Finding the biaxial strain in the (110) plane at which MnFeNi6 (P4/mmm) reaches a given volume per atom

The task is to find the biaxial strain in the (110) plane that brings the volume per atom of MnFeNi6 (P4/mmm) to 10.96 Å³, within 0.03 Å³. Each run is a calculation with MEAM in LAMMPS 22 Jul 2025. Calculations are available only at the following settings: -2.4, -1.2, 0, +1.2 and +2.4 %.

At 0 %, the starting point, the value is 11.26 Å³. The current value is too high. We recall that stretching a crystal usually gives it more volume. This points to −2.4 % as the next setting, and the calculation gives 10.96 Å³. This is within the tolerance. No further run is needed.